Which share of In replaced by Al gives GaIn3N4 (Pm) a lattice parameter c of 5.630 Å, within 0.030 Å, is determined here by calculations with PET-MAD-S 1.6 in UPET. Runs could be performed at 0, 33.3, 66.7 and 100 % and at no other settings.

The first run, at 0 %, gives 6.003 Å. With the first run placed at the extreme end of the range and its result too high, the search could only move in one direction. 33.3 % was therefore tried next, giving 5.775 Å. The last two runs, joined by a straight line, point to about 54 %. The closest available setting, 66.7 %, gives 5.619 Å. That result is within the tolerance, and no further runs were needed.

Listed below, in order of execution, are all the runs discussed so far.

```
share replaced (%)  c (Å)
0                   6.003
33.3                5.775
66.7                5.619
```